Among 9 crystals that contain tin, which one has a minimum direct gap of 3.472 eV to within 0.080 eV? I find out by calculating candidates one by one with BLYP, in SIESTA. The structures used here had been relaxed beforehand with r2SCAN, not with the method of the calculations themselves.

Each candidate's mean atomic mass is given below. These values are known before the search starts.

```
candidate          structure  mean atomic mass (u)
SnSiO4                 P-3m1                  35.1
CdSiGeSnO7                P1                  40.3
Si3SnO8                 Cmmm                  27.6
SnC                   P6_3mc                  65.4
SnPbO3      cubic perovskite                  74.8
CsLaSn2O6             P4/mmm                  60.5
SrSn2PbO6              P-6m2                  62.8
Ca2SnO4                 Pbam                  37.6
HfSi2SnO8               Imm2                  40.1
```

I choose candidates with the help of earlier results for crystals that contain tin: in these, the mean atomic mass and the minimum direct gap mostly move in opposite directions, so a higher mean atomic mass points to a smaller minimum direct gap.

1. HfSi2SnO8 comes first and gives 2.905 eV.
2. Too low. I therefore pick Si3SnO8, whose mean atomic mass is lower at 27.6 u, and obtain 3.465 eV.

This crystal meets the target of 3.472 eV, so the search ends here.